The task is to find, among 12 crystals of space group P4/nmm that contain oxygen, a crystal whose effective electron mass is 0.663 mₑ within 0.020 mₑ. We use PBE+D3(BJ) in VASP 6.6.1 and calculate one candidate after the other.

Earlier calculations give the band gap of each candidate, listed in the table below.

| candidate | band gap (eV) |
|---|---|
| PbO | 1.248 |
| BiClO | 2.654 |
| BaO | 3.517 |
| LaIO | 3.196 |
| MgZnSn2O4 | 1.374 |
| SrO | 3.164 |
| BiBrO | 2.166 |
| CdSnO2 | 0.990 |
| LiHO | 4.373 |
| LiBiSO | 1.595 |
| BiIO | 1.602 |
| YIO | 3.413 |

For crystals of space group P4/nmm that contain oxygen, a larger band gap mostly goes with a larger effective electron mass, according to earlier results. This helps us decide which candidate to try.

1. Our first run is for MgZnSn2O4, which gives 0.408 mₑ.
2. Too low. Next is BiBrO, whose band gap is larger, at 2.166 eV. Its result is 0.395 mₑ.
3. The result for BiBrO moved away from the target, against the rule of thumb. So the band gap is not all that counts. We continue the search. Since we are below the target, we move to a larger band gap and try SrO, with a band gap of 3.164 eV. This gives 0.378 mₑ.
4. With SrO, the result moved the wrong way. The rule of thumb does not always hold, so other things besides the band gap matter. The search continues. Since we are below the target, we move to a larger band gap and try LiHO, with a band gap of 4.373 eV. This gives 0.677 mₑ.

That is close enough to the target of 0.663 mₑ, so the search ends with this crystal after four runs.